## Selecting a crystal by mean nearest-neighbour distance among crystals that contain fluorine

Among 13 crystals that contain fluorine, a crystal with a mean nearest-neighbour distance of 1.799 Å, within 0.030 Å, is sought. Each mean nearest-neighbour distance comes from a PW91 calculation in SIESTA 5.4.2, done one candidate after another. The mean atomic mass of each candidate is already known and is listed below.

| candidate | structure | mean atomic mass (u) |
|---|---|---|
| Rb2AgPdF6 | I4/mmm | 49.9 |
| SrF2 | fluorite | 41.9 |
| CsRbCd2F6 | Fm-3m | 55.7 |
| Cs3CdPb2F9 | P-3m1 | 73.1 |
| Sb3O7F | Cmmm | 45.1 |
| CaF2 | rutile | 26.0 |
| Ba2GePbF12 | C2/m | 48.9 |
| SrCd3F8 | Pm-3m | 48.1 |
| GaH2F | P4/mmm | 22.7 |
| WO2F | P4/mmm | 58.7 |
| MgPdF4 | Cmmm | 34.5 |
| LiZnAlF6 | P312 | 23.7 |
| ZrNbF6 | Fm-3m | 37.3 |

The choice is guided by earlier results for crystals that contain fluorine: those with a higher mean atomic mass mostly have a larger mean nearest-neighbour distance. Starting with ZrNbF6, the mean nearest-neighbour distance comes out as 2.082 Å. GaH2F follows, as its mean atomic mass of 22.7 u is lower and the last result was too high. The result is 1.799 Å. This matches the target of 1.799 Å within the tolerance, and after two runs the crystal sought has been found.